For GaBP2 (P3m1), find the biaxial strain in the (0001) plane that gives a density of 3.584 g/cm³, within 0.009 g/cm³. Method MS2, program GPAW 26.7.0. Runs are possible only at 0, +1, +2 and +3 %.

First run at +3 %: 3.528 g/cm³. The result so far is too low, and stretching a crystal usually lowers its density. +2 % is therefore next and gives 3.588 g/cm³. This is within tolerance, and the search ends after two runs. Interpolated between the runs, the setting for exactly 3.584 g/cm³ is about +2.07 %.